Suppose we need the lattice parameter a of MnSe (NiAs type) to be 3.62 Å, within 0.02 Å. Calculations with PBEsol in Quantum ESPRESSO 7.5 tell us which pressure achieves this. Calculations are available only at the following settings: 0, 4, 8 and 16 GPa.

We begin at 16 GPa and obtain 3.25 Å.

With the result too low, we can rely on a simple physical fact: pressure usually shortens the lattice parameters. The setting that this suggests next is 8 GPa, and it gives 3.56 Å.

The last step went the right way but not far enough, so we go on to 0 GPa, which gives 3.77 Å.

Drawing a straight line through the two most recent results, the target lies at roughly 5.7 GPa. At the nearest setting, 4 GPa, the result is 3.67 Å.

The two neighbouring settings 4 GPa and 8 GPa bracket the target of 3.62 Å, and neither comes within the tolerance. The nearer result belongs to 4 GPa and equals 3.67 Å. Drawing a straight line between the two results suggests that the target would be reached at about 5.8 GPa.